We searched among 9 nitrogen interstitials for one with a defect formation energy of 1.4 eV, within 0.1 eV, calculating the defect formation energy with SevenNet-0 in SevenNet 0.13.0 for one candidate at a time. For each candidate, the maximum shift of a host atom obtained in earlier calculations is given in the table below.

| candidate | crystal structure | defect | max. shift of a host atom (Å) |
|---|---|---|---|
| TaNbP4 | Cm | N interstitial, cell of 37 atoms | 0.1 |
| YN | zinc blende | N interstitial, cell of 33 atoms | 1.1 |
| MgHf2IN3 | P4/mmm | N interstitial, cell of 29 atoms | 0.6 |
| Si2GeN4 | Imma | N interstitial, cell of 29 atoms | 0.5 |
| MnNi3 | Cu3Au type | N interstitial, cell of 33 atoms | 0.1 |
| ZrCo2 | cubic Laves | N interstitial, cell of 25 atoms | 0.4 |
| ZnGeN2 | R3m | N interstitial, cell of 29 atoms | 0.7 |
| TaMoN2 | P-3m1 | N interstitial, cell of 37 atoms | 0.5 |
| Al2GaInN4 | P-42m | N interstitial, cell of 33 atoms | 0.6 |

Since earlier results for nitrogen interstitials show that a higher defect formation energy is mostly found where the maximum shift of a host atom is larger, the search was directed accordingly.

We began with the N interstitial in Si2GeN4, for which the calculation yields 4.4 eV. This is above the target, so we turned to a crystal with a smaller maximum shift of a host atom, namely the N interstitial in TaNbP4 (0.1 Å), which gives 1.4 eV. This candidate is accordingly the crystal in question, which brought the search to an end.